Using PBE in the unnamed code, we search for the pressure at which the maximum zone-centre phonon frequency without LO shift of AlGaIn2AsP3 (Pmm2) equals 377.8 cm⁻¹ to within 1.0 cm⁻¹. The calculations, however, can be carried out only at 0, 1, 2 and 3 GPa, so any answer has to come from among these settings.

Our first run is made at 1 GPa and returns 387.5 cm⁻¹.

The value is above the target, but from one run alone we cannot tell in which direction to go. A second run at 0 GPa gives 378.0 cm⁻¹. Since this is within the tolerance of the target, the search ends at this point.